# Target band gap within crystals with the wurtzite structure: candidate search

Among 12 crystals with the wurtzite structure, one with a band gap of 0.70 eV within 0.08 eV is searched for. Each candidate is calculated in turn with revTPSS using VASP 6.6.1.

Earlier calculations give the following values of formation energy for the candidates.

```
candidate  formation energy (eV/atom)
CdTe                           −0.358
SiSn                            0.165
InP                            −0.156
AlN                            −1.446
SiC                            −0.365
PaN                            −1.087
CdS                            −0.569
GeSn                            0.031
BAs                            −0.002
SnC                             0.681
CdSe                           −0.549
CuSe                            0.019
```

The choice is guided by a trend seen in earlier results for crystals with the wurtzite structure: as the formation energy rises, the band gap mostly falls.

The search starts with AlN, for which 4.11 eV is obtained. Since the value is too high, GeSn is calculated next for its higher formation energy of 0.031 eV/atom. The result is 0.00 eV. A linear estimate from the last two results places the target near a formation energy of −0.221 eV/atom. The closest remaining candidate, InP at −0.156 eV/atom, yields 0.74 eV. The search among the crystals ends here, since this one fulfils the condition.